Here the question is which of 15 crystals that contain germanium reaches a mean nearest-neighbour distance of 2.107 Å within 0.040 Å, answered by calculating one candidate at a time with PET-OMAD-S in UPET. Already available for all candidates is the mean atomic mass, as listed here.

```json
[
  {"candidate": "CaLi2GeO4", "structure": "I-42m", "mean atomic mass (u)": 24},
  {"candidate": "Si3GeC2", "structure": "Cmc2_1", "mean atomic mass (u)": 30},
  {"candidate": "Ti2GePbO6", "structure": "P4/mmm", "mean atomic mass (u)": 47},
  {"candidate": "Nb3Ge", "structure": "Pm-3n", "mean atomic mass (u)": 88},
  {"candidate": "TaWSi3Ge", "structure": "Amm2", "mean atomic mass (u)": 87},
  {"candidate": "TaGe", "structure": "zinc blende", "mean atomic mass (u)": 127},
  {"candidate": "Ta4Ge3C", "structure": "P-43m", "mean atomic mass (u)": 119},
  {"candidate": "Si2GeC5", "structure": "Cm", "mean atomic mass (u)": 24},
  {"candidate": "CdGeAs2", "structure": "P-4m2", "mean atomic mass (u)": 84},
  {"candidate": "Ge3As4", "structure": "Fd-3m", "mean atomic mass (u)": 74},
  {"candidate": "NaGe2", "structure": "CdI2 type", "mean atomic mass (u)": 56},
  {"candidate": "W2Si3Ge", "structure": "Amm2", "mean atomic mass (u)": 87},
  {"candidate": "ZrPtGe2", "structure": "Pmn2_1", "mean atomic mass (u)": 108},
  {"candidate": "Li8SiGeO8", "structure": "Amm2", "mean atomic mass (u)": 16},
  {"candidate": "GePbTeSe", "structure": "R3m", "mean atomic mass (u)": 122}
]
```

In earlier results for crystals that contain germanium, a higher mean atomic mass usually came with a larger mean nearest-neighbour distance. Candidates were selected with this in mind.

The first candidate is TaWSi3Ge, with a calculated mean nearest-neighbour distance of 2.648 Å. As the value is above the target, CaLi2GeO4 is chosen next for its lower mean atomic mass of 24 u, and it gives 1.890 Å. Joining the last two results by a straight line gives an estimated mean atomic mass of about 42 u, and Ti2GePbO6, with 47 u, is the closest candidate left. Its result is 2.087 Å. This matches 2.107 Å within the tolerance, and the search ends with this crystal.